Using FLEUR with LDA, we calculate the Fermi velocity of one candidate at a time until one of the 13 crystals of space group F-43m comes within 0.20 ×10⁵ m/s of 8.24 ×10⁵ m/s. Before these calculations, the structures had been relaxed with PBE, which is not the method used for the values here.

Here are the candidates together with their known mean atomic mass.

```
candidate	mean atomic mass (u)
TiNiWMo	97
TaNiWMo	130
AlNiWMo	91
Ni2CuSn	75
CuAuPtSn	144
VFeCoGe	60
AlFeNiRu	61
Co2AgSn	86
AlNiCuPt	86
AlNiCuAg	64
AlNiCuAu	87
AlFeNiPt	84
AgAu2Sn	155
```

Earlier results for crystals of space group F-43m show that those with a higher mean atomic mass mostly have a higher Fermi velocity. We use this to guide the choice.

For AlNiWMo, our first candidate, the calculation gives 3.05 ×10⁵ m/s.

The result is below the target, so the next candidate should have a higher mean atomic mass. We take CuAuPtSn, whose mean atomic mass is 144 u, and get 8.13 ×10⁵ m/s.

That is within the tolerance, so this crystal is the one we wanted.